Among 8 crystals of space group P4/mmm, the task is to identify a crystal whose bulk modulus equals 117.26 GPa within 4.00 GPa. Each candidate in turn is calculated with PBEsol in VASP. Earlier calculations give the mean nearest-neighbour distance for each candidate, as shown in the following table.

```
candidate,mean nearest-neighbour distance (Å)
NbSF2,2.104
Sr2InSbO6,2.150
Al4CuPt,2.523
Cd7Pb,3.094
Mn2ZnNi,2.500
CsKF2,2.847
Rb2BrCl,3.354
BaNa2IN,2.713
```

For crystals of space group P4/mmm, it is known from earlier results that the mean nearest-neighbour distance and the bulk modulus mostly move in opposite directions: those with a larger mean nearest-neighbour distance tend to have a lower bulk modulus. This served as a guide in choosing. For Sr2InSbO6, the first candidate, the bulk modulus is 142.83 GPa. With the result too high, Mn2ZnNi is chosen next for its larger mean nearest-neighbour distance of 2.500 Å. It gives 136.58 GPa. The value exceeds the target, and the search therefore moves to a larger mean nearest-neighbour distance. For BaNa2IN, with a mean nearest-neighbour distance of 2.713 Å, the result is 31.78 GPa. The last two results define a straight line that reaches the target at a mean nearest-neighbour distance of about 2.539 Å. Of the candidates not yet calculated, Al4CuPt (2.523 Å) is closest, and its result is 118.16 GPa. With this result the search is complete: this crystal is the one that was looked for, and it took four runs to find it.